Target: a lattice parameter b of 8.09 Å for In4SbAs2P (Pmm2), with a tolerance of 0.03 Å. The setting to vary is the share of In replaced by Ga, and the calculations use PBEsol in VASP 6.6.1. The settings available for the runs are 0, 25, 50, 75 and 100 %, and no others.

We start at 25 % and get 8.57 Å. Since the value is too high and one run cannot tell the direction, we also run at 0 %. The result is 8.72 Å.

This moved away from the target. We switch to the other side and run at 50 %, which gives 8.39 Å. From the last two runs, a linear estimate points to 95 %. Rounding to the nearest available setting, we run at 100 % and obtain 8.10 Å. That is within the tolerance, and the search ends after four runs.